**Which of the point defects in crystals that contain arsenic has the wanted change in volume per atom**

We look among 12 point defects in crystals that contain arsenic for one whose change in volume per atom is -0.5 %, to within 0.1 %. Each candidate is calculated separately with r2SCAN in VASP.

Here is the distance to the site's neighbours of each candidate, known from earlier calculations:

| candidate | crystal structure | defect | mean distance to neighbours (Å) |
|---|---|---|---|
| Ga2SbAs | R3m | P-doped, cell of 32 atoms | 2.41 |
| SrAgAs | P6_3/mmc | Pb-doped, cell of 24 atoms | 2.85 |
| Al7As5P2 | R3m | Mg-doped, cell of 42 atoms | 2.54 |
| Rb3As | P6_3/mmc | Ge-doped, cell of 24 atoms | 3.84 |
| SrCd2As2 | P-3m1 | Li-doped, cell of 30 atoms | 2.72 |
| Nb4As3P | C2 | Se-doped, cell of 32 atoms | 2.61 |
| AlInSbAs | P3m1 | Ga-doped, cell of 36 atoms | 2.61 |
| Ga2InSb2As | I-4m2 | Hf-doped, cell of 30 atoms | 2.77 |
| InB2As2P | P3m1 | C-doped, cell of 24 atoms | 2.16 |
| Sb3AsSe3 | R3m | S-doped, cell of 28 atoms | 2.33 |
| Al2SbAs | P3m1 | 16.7% Zn | 2.51 |
| TaNbAs2 | Imm2 | 20% Ti, +0.5% biaxial strain in the (001) plane | 2.60 |

Among point defects in crystals that contain arsenic, a larger distance to the site's neighbours has mostly gone with a larger change in volume per atom in earlier results, so the search uses that.

S-doped Sb3AsSe3 first. Its change in volume per atom is -1.3 %. Below target. Next is Al2SbAs with 16.7% Zn, with a larger distance to the site's neighbours of 2.51 Å. Result: -0.5 %. So this is the crystal we were looking for.